Using LDA in GPAW, I looked for the strain along [100] under uniaxial stress at which the band gap of YScTa2O8 (P2) equals 3.95 eV to within 0.01 eV. Only the following settings could be computed: -0.75, 0, +0.75 and +1.5 %.

My first run, at +1.5 %, gives 3.91 eV. Because I had started at an extreme setting and fallen short, there was only one direction left to go. I moved to +0.75 % and obtained 3.95 eV. This falls within the tolerance, and I stopped there.